**Which strain along [001] under uniaxial stress gives GaNi2Bi (Pmc2_1) the transverse strain we want**

The question here is at which strain along [001] under uniaxial stress the transverse strain of GaNi2Bi (Pmc2_1) reaches −0.50 %, within 0.10 %. We answer it with PBEsol calculations in VASP. Runs can only be done at the following settings: -2.4, -1.2, +1.2 and +2.4 %.

At −2.4 %, the first calculation gives 1.01 %.

So far the result is too high. The physics helps here: a crystal that is stretched in one direction usually shrinks across it. Following that, we go to +1.2 %, which gives −0.53 %.

The target of −0.50 % is met within the tolerance, and the search ends here.

If we interpolate between the runs, the value would be exactly −0.50 % at about +1.13 %.